### Data for crystals of space group P4/mmm: locating a given mean nearest-neighbour distance

The aim is to find which of 9 crystals of space group P4/mmm has a mean nearest-neighbour distance of 2.1805 Å, to within 0.0200 Å. The mean nearest-neighbour distance is calculated with LDA in VASP 6.6.1, one candidate at a time.

Each candidate is listed below together with its mean atomic mass, which is already known.

\begin{tabular}{lr}
\hline
candidate & mean atomic mass (u) \\
\hline
CsPbBr2F & 104 \\
TiRuPb2O6 & 66 \\
BaTi2PbO6 & 54 \\
YInN2 & 58 \\
Ba2ScBiO6 & 62 \\
Sr2ZrMnO6 & 42 \\
Fe2Ni2Ir5Si & 122 \\
TaNbN2 & 75 \\
In4CoPd & 104 \\
\hline
\end{tabular}

The choice is guided by earlier results for crystals of space group P4/mmm: within that group, those with a higher mean atomic mass mostly show a larger mean nearest-neighbour distance. For Sr2ZrMnO6, the first candidate, the mean nearest-neighbour distance comes out at 2.0714 Å. That falls short, so the next candidate is BaTi2PbO6, with a higher mean atomic mass of 54 u. The calculation gives 2.1144 Å. A straight line through the last two results puts the target at a mean atomic mass of about 72 u. Of the candidates left, TaNbN2 comes closest (75 u), and it gives 2.1756 Å. This crystal matches the target within the tolerance and is the one sought.